The question here is which of 11 films with (11-20) faces has an ionisation energy of 10.11 eV, within 0.07 eV. We calculate the ionisation energy one candidate at a time, with r2SCAN in VASP 6.6.1. The table below lists the band gap of each candidate, taken from earlier calculations.

| candidate | crystal structure | film | band gap (eV) |
|---|---|---|---|
| GaInF6(11-20) | R-3 | 12.9 Å | 4.030 |
| ZnIn4P4S(11-20) | R3m | 6.2 Å | 0.978 |
| Ti2Pt2SiGe(11-20) | R3m | 10.4 Å | 0.210 |
| AgHF2(11-20) | R-3m | 9.2 Å | 2.217 |
| AlInAsP(11-20) | P3m1 | 8.2 Å | 2.018 |
| MgGeN2(11-20) | R3m | 6.4 Å | 1.309 |
| SiGe(11-20) | wurtzite | 7.9 Å, H-capped | 1.969 |
| In3AsPN(11-20) | P3m1 | 7.9 Å | 0.837 |
| CuRhO2(11-20) | R-3m | 6.1 Å | 0.265 |
| GeSn5C4(11-20) | R3m | 7.5 Å | 0.534 |
| BaAgAs(11-20) | P6_3/mmc | 6.8 Å | 0.185 |

The search draws on a trend seen in earlier results for films with (11-20) faces: a larger band gap mostly comes with a higher ionisation energy.

1. The first candidate is CuRhO2(11-20), and its ionisation energy comes out at 4.64 eV.
2. Since we fell short, the next choice is GaInF6(11-20), with a larger band gap of 4.030 eV. Its result is 10.12 eV.

This is the crystal we were looking for, and the search ends here.